## Searching crystals that contain oxygen for a target density

We look among 10 crystals that contain oxygen for a density of 6.928 g/cm³, within 0.090 g/cm³. The density is computed for a single candidate at a time, using r2SCAN in VASP 6.6.1.

The mean atomic mass of every candidate is already known. The table lists it.

| candidate | mean atomic mass (u) |
|---|---|
| Mg2GePbO4 (Cm) | 49.05 |
| TiRu3O8 (Immm) | 39.92 |
| ZrHf2GeO8 (I-42m) | 54.07 |
| ZrTiGe2O8 (P2) | 34.36 |
| Mg2Bi2O7 (C2/m) | 52.60 |
| Cd4SiGeO8 (P2/m) | 48.45 |
| SrCaHf2O6 (P4/mmm) | 58.07 |
| Sn2O3 (P2_1/c) | 57.08 |
| VMnCuO4 (Cmcm) | 33.35 |
| La2LuY3O9 (P3m1) | 57.57 |

Earlier results give a useful hint, at least for crystals that contain oxygen. The mean atomic masses and densities mostly move together. So a candidate with a higher mean atomic mass likely has a higher density. First up is Cd4SiGeO8, with a density of 7.155 g/cm³. The result is above the target. We turn to a crystal with a lower mean atomic mass: ZrTiGe2O8, at 34.36 u. Its result is 4.903 g/cm³. The result is below the target. We turn to a crystal with a higher mean atomic mass: TiRu3O8, at 39.92 u. Its result is 6.311 g/cm³. The search ends here without a match. Going by the results so far and the rule behind the search, the wanted crystal should have a mean atomic mass between 39.92 u and 48.45 u. None of the untried candidates falls in that range. The closest result came from Cd4SiGeO8, at 7.155 g/cm³.